**Target band gap among crystals that contain caesium**

Search over 10 crystals that contain caesium for a band gap of 2.14 eV within 0.10 eV. Method: LDA in CP2K 2026.2, one candidate per run. Structures: relaxed with r2SCAN before these calculations. Already available for all candidates is the mean atomic mass:

| candidate | structure | mean atomic mass (u) |
|---|---|---|
| Cs2AgBiCl6 | Fm-3m | 80 |
| Cs2CdSeSO6 | R3m | 53 |
| CsCdF3 | cubic perovskite | 60 |
| CsHgAs3O6 | R3 | 59 |
| CsAgCl2 | Cmcm | 78 |
| CsCrS2 | R-3m | 62 |
| CsKCl2 | Cmcm | 61 |
| Cs2Al2As2O7 | Imm2 | 45 |
| CsCSN | Pnma | 48 |
| Cs4GeSnCl12 | R-3m | 64 |

For crystals that contain caesium, earlier results link a higher mean atomic mass mostly to a smaller band gap. The next candidate is picked accordingly.

Start with Cs2AgBiCl6: 1.44 eV.

Too low, hence CsAgCl2, with mean atomic mass 78 u, which is lower. It gives 1.91 eV.

The result is too low. Cs4GeSnCl12, with the lower mean atomic mass of 64 u, follows and gives 2.18 eV.

The result meets 2.14 eV within the tolerance, and this crystal is the one looked for.